This study identifies, by calculation, the share of Ga replaced by Al required for the mean nearest-neighbour distance of Ga3InSb2As2 (Pm) to equal 2.5315 Å within 0.0004 Å. All runs use PBEsol as implemented in VASP. Runs are available exclusively at 0, 33.3, 66.7 and 100 %, and no intermediate settings were examined.

The search begins at 100 %, where the value is 2.5352 Å.

With the extreme setting yielding an excessive value in the first run, the remaining candidates all lie on a single side. The subsequent calculation at 33.3 % returns 2.5312 Å.

The result agrees with 2.5315 Å to within the tolerance, so the search ends here, after two runs in total.

Interpolation indicates that exactly 2.5315 Å corresponds to roughly 38.3 %.